Si11Ge (P-4m2): reaching a target mean nearest-neighbour distance by varying the biaxial strain in the (001) plane

For Si11Ge (P-4m2), the biaxial strain in the (001) plane is changed until the mean nearest-neighbour distance comes to 2.371 Å, within 0.002 Å. Method: r2SCAN. Program: VASP. Runs are available only at 0, +1.2, +2.4 and +3.6 %.

The first run is at 0 %. It gives 2.360 Å.
So far the value is too low. The search moves to +1.2 % because stretching a crystal usually moves its atoms apart. Result: 2.372 Å.
This is within the tolerance. The search ends.
By interpolation between runs, the setting for exactly 2.371 Å is about +1.10 %.